The task is to find the pressure that gives Li2S (antifluorite) a maximum zone-centre phonon frequency without LO shift of 411 cm⁻¹, to within 10 cm⁻¹. The runs use PET-OMAD-S in UPET. Calculations are available only at the following settings: 0, 5, 10, 15 and 20 GPa.

The first run, at 0 GPa, gives 379 cm⁻¹. Starting at an extreme setting gave a value below the target. The remaining candidates therefore all lie on one side, and 5 GPa is tried next. The result is 436 cm⁻¹. The search ends without a match. Settings 0 GPa and 5 GPa are neighbours, and their results enclose the target of 411 cm⁻¹, yet both miss the tolerance. Closest is 5 GPa at 436 cm⁻¹. Linear interpolation places the target near 2.8 GPa.